For VF2 (rutile), I want to know at which biaxial strain in the (001) plane the mean nearest-neighbour distance equals 2.096 Å to within 0.001 Å. I run MACE with MACE-MPA-0 at a series of settings to find out. For this question I am limited to the settings -1, -0.5, 0, +0.5 and +1 %, and I cannot place runs between them.

At 0 % I get 2.111 Å. The value so far was too high. Since stretching a crystal usually moves its atoms apart, I moved to -1 %, on the side this points to, and obtained 2.096 Å. This result lies within the tolerance, and I ended the search at this point.